One of 12 crystals that contain beryllium is wanted whose formation energy is -0.2505 eV/atom within 0.0400 eV/atom. The formation energy comes from LDA runs in GPAW, one crystal per run.

The candidates and their mean nearest-neighbour distances, as obtained in earlier calculations:

| candidate | structure | mean nearest-neighbour distance (Å) |
|---|---|---|
| CaBe2P2 | P-3m1 | 2.331 |
| Be2CuAs2 | P-3m1 | 2.272 |
| CaZnBeGe2 | P4/nmm | 2.483 |
| VBeFe2 | Heusler | 2.330 |
| Zn2BeS3 | P3m1 | 2.182 |
| BeGaCo2 | Heusler | 2.343 |
| ZnBeO2 | Pmn2_1 | 1.704 |
| Zn3BeS4 | P3m1 | 2.212 |
| BeHgS2 | P3m1 | 2.176 |
| Be2BiI | P3m1 | 2.440 |
| Zn2Be2SeS3 | P3m1 | 2.171 |
| Be2SiSnN4 | Aem2 | 1.766 |

Among crystals that contain beryllium, a larger mean nearest-neighbour distance has mostly gone with a higher formation energy in earlier results, and the search uses this.

Zn2BeS3 comes first and gives -0.9719 eV/atom. The value falls short of the target, so the next candidate has a larger mean nearest-neighbour distance. Be2BiI, at 2.440 Å, gives 0.1497 eV/atom. From the last two results, a linear estimate puts the target near a mean nearest-neighbour distance of 2.348 Å. The next candidate is therefore BeGaCo2, with 2.343 Å. It gives -0.3480 eV/atom. Outcome after three runs: no hit. The expected range for the mean nearest-neighbour distance is 2.343 Å to 2.440 Å, and no candidate left untried lies in it. The value for BeGaCo2 came closest, at -0.3480 eV/atom.